The aim is to find, among 13 crystals of four elements, one with a Debye temperature of 413 K within 20 K. Candidates are calculated one after the other with SevenNet-l3i5 in SevenNet.

Earlier calculations give the mean nearest-neighbour distance for every candidate, as shown in the following table.

```
candidate    structure  mean nearest-neighbour distance (Å)
CsRbTiCl6        F-43m                                2.661
NaScPd6O8         Pm-3                                2.111
Ta3Mo3C2N           P3                                2.134
Eu3In2O5F2      I4/mmm                                2.299
TiAlPtW           P4mm                                2.688
SrZr2SnO6         Pmm2                                2.144
Ba2ZrPbO6       P4/mmm                                2.310
V4Fe4BiAs3       P-43m                                2.421
Sr4Li4AlSn3       P3m1                                3.107
Cr4FeCoB4         P4/m                                2.035
Mg6TeSO12          R-3                                1.888
Ba2ScSbO6       P4/mmm                                2.198
Sr2TiPbO6        Fm-3m                                2.169
```

For crystals of four elements, earlier results indicate that the Debye temperature is mostly lower where the mean nearest-neighbour distance is larger. The choice of candidates follows this.

The search begins with V4Fe4BiAs3. Its Debye temperature is 295 K.

Below the target, the search moves to a smaller mean nearest-neighbour distance and takes Sr2TiPbO6 (2.169 Å). This gives 441 K.

A linear estimate from the last two results places the target near a mean nearest-neighbour distance of 2.217 Å. The closest remaining candidate is Ba2ScSbO6, at 2.198 Å, with 498 K.

The result for Ba2ScSbO6 moved away from the target, against the rule of thumb, so the mean nearest-neighbour distance is not all that counts. The search continues. Being above the target, this calls for a larger mean nearest-neighbour distance. Ba2ZrPbO6, at 2.310 Å, gives 426 K.

This crystal satisfies the tolerance and is the one looked for, and the search concludes after four runs.